### A chosen band gap for AlPO4 (P3_221), reached by varying the pressure

At which pressure does the band gap of AlPO4 (P3_221) reach 5.93 eV, within 0.04 eV? Calculations with PBE in VASP should answer this. Keep in mind that runs are restricted to 0, 5, 10, 15 and 20 GPa.

Run one is at 15 GPa and yields 6.14 eV. The value is above the target. To see which way the setting acts, we try 5 GPa and get 5.85 eV. Going by a straight line through the last two results, the target should be near 7.8 GPa. At 10 GPa, the nearest setting, we get 6.03 eV. No setting meets the target. 5 GPa and 10 GPa are neighbours, and 5.93 eV lies between their results, but neither is within the tolerance. The closest is 5 GPa, at 5.85 eV. A straight line between the two reaches 5.93 eV at about 7.2 GPa.

Here are the runs from this text, listed in order.

```json
[
  {"pressure (GPa)": 15, "band gap (eV)": 6.14},
  {"pressure (GPa)": 5, "band gap (eV)": 5.85},
  {"pressure (GPa)": 10, "band gap (eV)": 6.03}
]
```